The task is to find the strain along [100] under uniaxial stress at which RuP2 (Pnnm) has a density of 6.231 g/cm³. A deviation of 0.006 g/cm³ is allowed. Each run is a calculation with PBEsol, done in GPAW. A calculation is possible at 0, +1, +2 and +3 %, but at no other setting.

The first setting is 0 %. The value there is 6.301 g/cm³. The value so far is too high. We know that stretching a crystal usually lowers its density. So the next setting is +2 %, on the side this points to. It gives 6.248 g/cm³. The last two runs define a straight line. On it, the target lies at roughly +2.6 %. The closest setting we can use is +3 %, which gives 6.220 g/cm³. The settings +2 % and +3 % are neighbours. The target 6.231 g/cm³ lies between their results, but neither result is within the tolerance. The closest is +3 %, with 6.220 g/cm³. A straight line between the two results reaches the target at about +2.6 %.